This part of the report searches 12 crystals of space group Cmcm for one with a volume per atom of 14.6 Å³, within 0.4 Å³, and the volume per atom of each candidate is calculated in turn with PET-OMat-S in UPET. The table below lists the known mean atomic mass of all the candidates.

| candidate | mean atomic mass (u) |
|---|---|
| NaVZnO4 | 29.0 |
| FeHS2 | 30.2 |
| YAlGe | 62.8 |
| Hf2Ag | 155.0 |
| Pt3Ge2 | 146.1 |
| NaClO4 | 20.4 |
| ScCrGe2 | 60.6 |
| K2NiAs2 | 57.3 |
| Ba2ZrTiO6 | 51.0 |
| PbBiClO2 | 96.7 |
| Na2PtAs2 | 78.2 |
| CaIrO3 | 56.1 |

The choice of candidates was guided by earlier results for crystals of space group Cmcm, which show that those with a higher mean atomic mass mostly have a larger volume per atom as well.

The search begins with K2NiAs2, for which the calculation gives 27.2 Å³.

This is too high, so the next candidate should have a lower mean atomic mass: NaClO4, with a mean atomic mass of 20.4 u, which gives 14.3 Å³.

That is within the tolerance, which identifies this crystal as the one being searched for.